# Searching crystals that contain iron for a wanted longitudinal speed of sound

We search 13 crystals that contain iron for a longitudinal speed of sound of 5.74 km/s, within 0.10 km/s, calculating one candidate after another with PET-OMat-S as implemented in UPET 0.3.1. Earlier calculations give the mean nearest-neighbour distance of each candidate, as listed below.

<table>
<tr><th>candidate</th><th>structure</th><th>mean nearest-neighbour distance (Å)</th></tr>
<tr><td>ZrFe3Mo3Ge6</td><td>Cmm2</td><td>2.609</td></tr>
<tr><td>VAlFe2</td><td>Heusler</td><td>2.469</td></tr>
<tr><td>La4Al3FeO12</td><td>Im-3m</td><td>2.059</td></tr>
<tr><td>Fe2CoPt</td><td>Immm</td><td>2.477</td></tr>
<tr><td>FeCo4Ni4</td><td>I4/mmm</td><td>2.476</td></tr>
<tr><td>TmInFe2</td><td>Heusler</td><td>2.817</td></tr>
<tr><td>Mn6FeCu</td><td>Pm-3</td><td>2.297</td></tr>
<tr><td>Fe3CoNi5Pt3</td><td>Pmmm</td><td>2.529</td></tr>
<tr><td>Al8Fe4CoNi3</td><td>Pm-3m</td><td>2.469</td></tr>
<tr><td>Al3Fe2Ni3</td><td>Amm2</td><td>2.454</td></tr>
<tr><td>Fe7Co</td><td>Cmmm</td><td>2.453</td></tr>
<tr><td>Mn2Fe3Pd7</td><td>Fmmm</td><td>2.685</td></tr>
<tr><td>Mn2FeNi</td><td>P4/mmm</td><td>2.477</td></tr>
</table>

For crystals that contain iron, a larger mean nearest-neighbour distance has mostly gone along with a lower longitudinal speed of sound in earlier results. That trend guides which candidate to try.

The search opens with TmInFe2, and its longitudinal speed of sound is 3.09 km/s. With the result below the target, we try Al3Fe2Ni3, whose mean nearest-neighbour distance of 2.454 Å is smaller. Its result is 6.24 km/s. From a linear estimate based on the last two results, the target lies at a mean nearest-neighbour distance of about 2.512 Å. Among those left, Fe3CoNi5Pt3 is nearest (2.529 Å) and gives 5.00 km/s. The last result is too low, which points to a crystal with a smaller mean nearest-neighbour distance. For Al8Fe4CoNi3, with 2.469 Å, we get 7.30 km/s. That is too high, so we turn to a crystal with a larger mean nearest-neighbour distance: Fe2CoPt, whose mean nearest-neighbour distance is 2.477 Å. It gives 4.61 km/s. Since the result is below the target, the next candidate should have a smaller mean nearest-neighbour distance. We pick FeCo4Ni4 (2.476 Å), which gives 5.77 km/s. This is the crystal we were looking for, so the search stops here.